So for HfSnS3O (Cm), we're looking for the strain along [010] under uniaxial stress where the volume per atom comes out at 21.59 Å³, within 0.03 Å³. The runs are PET-OMat-S, done in UPET 0.3.1. The choices are 0, +1.2, +2.4 and +3.6 %. Those are the only settings we can run.

The first run is at 0 %, and it gives 21.42 Å³. Our value is too low. Because stretching a crystal usually gives it more volume, the next step is +2.4 %. It gives 21.68 Å³.

Put a straight line through those two points. The target sits at roughly +1.6 %. We run +1.2 %, the nearest setting, and get 21.53 Å³. So the search ends without a match. The target is 21.59 Å³. It sits between +1.2 % and +2.4 %. There is no setting between those two. The best we have is +1.2 %, which gives 21.53 Å³. A linear estimate puts the target at about +1.7 %.